This page records a search among 11 films with (11-20) faces for an electron affinity of 3.509 eV (tolerance 0.070 eV). Calculations were done one by one with optB88-vdW in CP2K. Structure relaxation was done earlier with PBE, and I kept those structures here.

From earlier calculations I have the band gap for every candidate:

| candidate | crystal structure | film | band gap (eV) |
|---|---|---|---|
| Ge2SnTeSe2(11-20) | P3m1 | 8.3 Å | 0.85 |
| Al3Ga2SbAs4(11-20) | R3m | 6.2 Å | 0.31 |
| Ga2PN(11-20) | R3m | 7.1 Å | 0.90 |
| Cu3AuSO(11-20) | R3m | 13.1 Å | 0.93 |
| AlGaIn2N4(11-20) | P3m1 | 8.4 Å | 0.73 |
| Ge4SnC(11-20) | P3m1 | 3.9 Å | 0.29 |
| TiSiC2(11-20) | P6_3mc | 6.4 Å | 0.71 |
| Al4GaSbAs4(11-20) | R3m | 8.3 Å | 1.10 |
| Al3As2P(11-20) | P3m1 | 6.0 Å | 0.43 |
| NaYS2(11-20) | R-3m | 6.0 Å | 1.65 |
| Pb2SeS(11-20) | R-3m | 4.3 Å | 1.66 |

Earlier results for films with (11-20) faces show that those with a larger band gap mostly have a smaller electron affinity. I used this to guide the choice. The search starts at Al3As2P(11-20), whose electron affinity is 5.191 eV. Too high. I moved to NaYS2(11-20), whose band gap is larger at 1.65 eV, and got 3.101 eV. Since the result is below the target, I picked Al4GaSbAs4(11-20), with a smaller band gap of 1.10 eV. Its result is 4.075 eV. After three runs, the search ends without a match. Going by the results so far and the rule I used to pick candidates, the crystal I am after should have a band gap between 1.10 eV and 1.65 eV, but none of the untried candidates falls in that range. The closest I got was NaYS2(11-20), at 3.101 eV.